**Searching over pressure for a target mean nearest-neighbour distance in Na2YAuCl6 (Fm-3m)**

Here we search for one setting. What pressure brings the mean nearest-neighbour distance of Na2YAuCl6 (Fm-3m) to 2.7651 Å? We accept any result within 0.0060 Å. The runs use UPET 0.3.1 with PET-OMat-S. Keep in mind that we cannot pick any setting we like. Runs exist for 0, 2, 4 and 6 GPa and nothing else.

We start at 0 GPa. The result is 2.8563 Å. We are too high at the moment. Recall that pressure usually brings the atoms closer together. This points us to 2 GPa, which gives 2.8069 Å.

From a straight line through the last two results, we expect the target near 3.7 GPa. The nearest setting on offer is 4 GPa. There we get 2.7680 Å. That meets the tolerance. No further runs are needed.